## Lattice parameter c of Ta5Al2C3 (R-3m) as a function of pressure

The aim is to find the pressure for which Ta5Al2C3 (R-3m) has a lattice parameter c of 49.5059 Å, with a tolerance of 0.0600 Å. Each run is a calculation with SevenNet-l3i5 in SevenNet. Calculations are available only at the following settings: 0, 4, 8 and 16 GPa.

At 0 GPa, the first run gives 49.8560 Å. At this point the result is too high. It is known that pressure usually shortens the lattice parameters. The search therefore continues with 8 GPa, and the value becomes 49.2496 Å. The last two runs, joined by a straight line, point to about 4.6 GPa. The nearest available setting is 4 GPa. It gives 49.5408 Å. That is close enough to the target of 49.5059 Å, and the search ends after three runs.